Calculations with PET-MAD-S 1.6 in UPET are used to determine the share of In replaced by Al at which GaIn4Sb3As2 (Cm) reaches a lattice parameter b of 4.233 Å, allowing a deviation of 0.006 Å. Calculations are available only at 0, 37.5, 50, 87.5 and 100 %, so the answer can be given only in terms of these settings.

At 87.5 %, the initial run produces 4.250 Å.

The value lies above the target, but one run alone cannot show which way to go, and a second run at 37.5 % therefore follows. It gives 4.356 Å.

Drawing a straight line through the two most recent runs places the target at roughly 96 %, so the next run is made at the nearest available setting, 100 %, and gives 4.219 Å.

Since the target of 4.233 Å falls between the results at 87.5 % and 100 %, two adjacent settings, and neither is within the tolerance, the search concludes without a match. The nearer of the two is 100 %, which gave 4.219 Å, and a linear interpolation suggests that the target would be reached near 94 %.